Which of 9 bismuth-doped crystals has a substitution energy of 1.4 eV, within 0.3 eV? The substitution energy is calculated for one candidate at a time with r2SCAN in VASP 6.6.1. The table lists the change in volume per atom of every candidate, taken from earlier calculations.

| candidate | crystal structure | defect | change in volume (%) |
|---|---|---|---|
| ZrTiO4 | P2/c | Bi-doped, cell of 24 atoms | 4.88 |
| CdTe | P3_121 | Bi-doped, cell of 24 atoms | 0.47 |
| Si3Ge4Sn | Cm | Bi-doped, cell of 32 atoms | 2.50 |
| Mg2ZnO3 | P-3m1 | Bi-doped, cell of 24 atoms | 9.00 |
| NbTe2 | C2/m | Bi-doped, cell of 27 atoms | -0.36 |
| HfC | rock salt | Bi-doped, cell of 32 atoms | 1.98 |
| NiSi | P2_13 | Bi-doped, cell of 32 atoms | 7.50 |
| CdAs2 | I4_122 | Bi-doped, cell of 24 atoms | 1.97 |
| SrAg4Sb2 | R-3m | Bi-doped, cell of 28 atoms | 0.59 |

The choice follows a trend seen in earlier results for bismuth-doped crystals: where the change in volume per atom is larger, the substitution energy is mostly higher.

The first candidate is Bi-doped Mg2ZnO3, with a calculated substitution energy of 5.7 eV. The value is above the target, so Bi-doped Si3Ge4Sn comes next. Its change in volume per atom, 2.50 %, is smaller, and its result is 1.5 eV. This crystal meets the criterion, so no further candidates are checked.